For GaB2AsN2 (P3m1), we seek the pressure that brings the density to 5.541 g/cm³, allowing a deviation of 0.010 g/cm³. The values come from SIESTA calculations with LDA. Calculations are available at 0, 2.5, 5, 7.5 and 10 GPa and at no other settings.

We begin at 2.5 GPa, where the calculation yields 5.353 g/cm³. So far the result is too low. It is known that pressure raises the density, and this points the search toward 5 GPa. The value there is 5.417 g/cm³.

Fitting a straight line to the last two runs gives an estimate of about 9.8 GPa for the target. With 10 GPa as the nearest available setting, the result is 5.540 g/cm³. That is close enough to the target of 5.541 g/cm³, so no further run is needed.